Selecting from crystals of space group Cm that contain phosphorus by effective electron mass

Which of 12 crystals of space group Cm that contain phosphorus has an effective electron mass of 0.094 mₑ, within 0.020 mₑ? The effective electron mass is calculated with PBEsol in GPAW 26.7.0, one candidate at a time.

Known band gap of the candidates, from earlier calculations, is listed below.

```
candidate    band gap (eV)
Ta2BiPS4O4            2.06
Al2InAs2P             1.20
AlSbP2                0.34
In4AsP3               0.38
In6AsP5               0.42
Cs4Si2As3P            1.07
RbPTeH2O3             2.88
AlIn4As2P3            0.57
Al3In3As5P            0.72
AlIn3P4               1.07
Al2In3As2P3           0.91
Al3In3As4P2           0.88
```

The choice is guided by earlier results for crystals of space group Cm that contain phosphorus: where the band gap is larger, the effective electron mass is mostly larger as well. Calculated first, Al3In3As5P has an effective electron mass of 0.061 mₑ. Too low. Next comes Al3In3As4P2, with a larger band gap of 0.88 eV, giving 0.072 mₑ. A linear estimate gives a band gap of about 1.20 eV. The closest remaining candidate is Al2InAs2P, at 1.20 eV, with 0.328 mₑ. A straight line through the last two results puts the target at a band gap of about 0.91 eV. Of those left, Al2In3As2P3 comes nearest (0.91 eV) and gives 0.081 mₑ. This is the crystal that was sought, and the search ends.